This memo describes a search among 12 crystals of four elements for a crystal whose effective electron mass is 0.524 mₑ, within 0.020 mₑ. Each candidate is calculated in turn with LDA in Quantum ESPRESSO.

Previous calculations provide the band gap for all candidates, summarised here.

| candidate | band gap (eV) |
|---|---|
| GaInCdTe4 (I-4) | 0.850 |
| Ba2HfPbO6 (P4/mmm) | 0.617 |
| Ba2ZrTiO6 (Fm-3m) | 2.385 |
| Sc2AlInN4 (P2/m) | 1.311 |
| ScAlInN3 (P3m1) | 1.615 |
| YScAl2N4 (Pmm2) | 0.674 |
| BaSr2Ti3O9 (P-3m1) | 1.820 |
| BaZr2PbO6 (Cmmm) | 3.067 |
| MgZn4CdS6 (R3m) | 1.575 |
| La2AlGaS6 (C2/m) | 0.592 |
| HfTi2Pb3O9 (Cmmm) | 2.041 |
| Ga4Sb2AsP (I-4) | 0.501 |

Earlier results for crystals of four elements show that those with a larger band gap mostly have a larger effective electron mass. This guides the choice of candidates.

We start with MgZn4CdS6, which gives 0.173 mₑ. Since the value is too low, the next choice is BaZr2PbO6, with a larger band gap of 3.067 eV. The result is 0.583 mₑ. Since the value is too high, the next choice is HfTi2Pb3O9, with a smaller band gap of 2.041 eV. The result is 0.694 mₑ. For HfTi2Pb3O9, the value moved away from the target rather than toward it. The band gap is therefore not all that counts, and the search goes on. Since the value is too high, the next choice is ScAlInN3, with a smaller band gap of 1.615 eV. The result is 0.530 mₑ. This crystal meets the requirement, and the search ends here.